Calculations with HSE06@PBE in GPAW were used to find the pressure at which Si7Ge (Amm2) attains a minimum direct gap of 1.13 eV, within 0.01 eV. Before the present calculations, all structures had been relaxed using PBEsol. No settings other than 0, 1.5, 3, 4.5 and 6 GPa can be used in the calculations.

The first run, at 0 GPa, gave 1.20 eV. With the first run placed at the end of the range and its value found to be too high, the settings on one side were excluded. The calculation at 3 GPa followed and gave 1.15 eV. A linear estimate from the last two runs places the target near 4.2 GPa. The run was made at 4.5 GPa, the closest setting available, and gave 1.13 eV. This result is within the tolerance, so the search was concluded.